# Tuning the transverse strain of Al2Ni4BiSb (Pm) by strain along [001] under uniaxial stress

At which strain along [001] under uniaxial stress does the transverse strain of Al2Ni4BiSb (Pm) reach 0.361 %, within 0.040 %? We answer this with LDA calculations in VASP 6.6.1. The calculations can be set up for the following settings and no others: -1, -0.5, +0.5 and +1 %.

The first run, at -0.5 %, gives 0.192 %.

It is known that a crystal that is stretched in one direction usually shrinks across it. The value so far is too low, so the next run uses -1 %, with a result of 0.383 %.

The result lies within the tolerance, and the target of 0.361 % is met after two runs.

For exactly 0.361 %, interpolation between the runs gives a setting of about -0.942 %.